Calculations with r2SCAN, run in VASP 6.6.1, are used here to find the biaxial strain in the (001) plane that brings the density of BaHf2PbO6 (P4/mmm) to 9.547 g/cm³ within 0.020 g/cm³. Here the choice is restricted: a run can be set up at -2.4, -1.6, -0.8 and 0 %, but nowhere else.

To begin with, a calculation at 0 % yields 9.324 g/cm³. It is well established that stretching a crystal usually lowers its density. Given that the current value is too low, -0.8 % is the natural next choice, and it yields 9.437 g/cm³. The last two points, joined by a straight line, suggest about -1.58 %. Taking the nearest setting, -1.6 %, the result is 9.547 g/cm³. That is within the tolerance, so the search ends after three runs.